The aim is to find the biaxial strain in the (0001) plane at which the density of Al3InO6 (R32) reaches 5.296 g/cm³, within 0.010 g/cm³. This is determined by calculations with PET-OMAD-S+D3(BJ) in UPET. Runs can be carried out at -2, -1, 0, +1 and +2 % only.

An initial calculation at +1 % yields 5.084 g/cm³. With the value too low, the relation that stretching a crystal usually lowers its density determines the side on which to continue. The run at -1 % returns 5.220 g/cm³. Fitting a straight line to the two most recent runs gives an estimate of about -2.1 %. The nearest setting that can be used is -2 %, where the result is 5.291 g/cm³. The deviation from 5.296 g/cm³ is within the tolerance. The search is therefore complete after three runs.